### The biaxial strain in the (001) plane at which NiPdPt2Si4 (Pm) attains a chosen in-plane stress

The aim here is to find the biaxial strain in the (001) plane at which NiPdPt2Si4 (Pm) has an in-plane stress of −2.27 GPa to within 0.40 GPa. We address this with PBEsol in GPAW. Runs are available at -1.5, -0.75, +0.75 and +1.5 % and at no other settings.

The first run, at +0.75 %, gives 2.03 GPa. The value so far is too high. Since more stretching needs more tensile stress, the next run moved to −0.75 %, which gave −2.15 GPa. That result lies within the tolerance, and no further runs were needed. The search took two runs in total.